We look for the pressure at which Cs2O (R-3m) has an effective hole mass of 1.173 mₑ, within 0.060 mₑ, and run r2SCAN calculations in VASP 6.6.1 to find it. The data set contains runs at 0, 2, 4 and 6 GPa only.

A first run at 0 GPa returns 2.428 mₑ. A value that is too high at the outermost setting leaves only one direction open. The search therefore tries 2 GPa next and obtains 1.639 mₑ.

The last two runs, joined by a straight line, point to about 3.2 GPa. The closest available setting, 4 GPa, gives 1.361 mₑ. Drawing a straight line through the last two results, we expect the target at about 5.4 GPa. The run at 6 GPa, the nearest option, yields 1.199 mₑ. This value falls within the tolerance of the target, so the search ends here after four runs.